Using PBE in GPAW, we search for the biaxial strain in the (0001) plane that brings the mean nearest-neighbour distance of InAs (wurtzite) to 2.606 Å, accepting any result within 0.003 Å. The calculations can be done at -4.5, -3, -1.5 and 0 % and at no other settings.

Our first calculation was done at 0 %. It gives 2.671 Å. Our current value was too high. Physics helps here: stretching a crystal usually moves its atoms apart. That fixes the side of the next setting, -3 %, and the run there gave 2.626 Å. A linear estimate from the two most recent runs gives about -4.3 %. The nearest available setting is -4.5 %, which yields 2.606 Å. This lies close enough to the target value of 2.606 Å, so no further runs are needed.

The runs described so far are summarised below, in the order in which we made them.

```
strain (%)	mean nearest-neighbour distance (Å)
0	2.671
-3	2.626
-4.5	2.606
```